### Ga4As3P (P3m1): density against pressure

The task is to find the pressure for which the density of Ga4As3P (P3m1) equals 5.07 g/cm³, allowing 0.02 g/cm³. Runs are done with GFN1-xTB in tblite. The available settings are 0, 1.5, 3, 4.5 and 6 GPa. No runs are possible between or beyond them.

Starting at 1.5 GPa gives 4.82 g/cm³.

3 GPa next, because the value is too low and pressure raises the density. Result: 4.93 g/cm³.

Drawing a straight line through the last two points puts the target near 4.9 GPa. The closest setting on offer is 4.5 GPa. Result: 5.02 g/cm³.

From a linear estimate the target lies at about 5.3 GPa. The run at 6 GPa, as near as is available, gives 5.11 g/cm³.

Between 4.5 GPa and 6 GPa there is no further setting, and the target of 5.07 g/cm³ sits between them. Neither result is within tolerance. Nearest: 6 GPa, giving 5.11 g/cm³. Interpolating linearly gives about 5.3 GPa.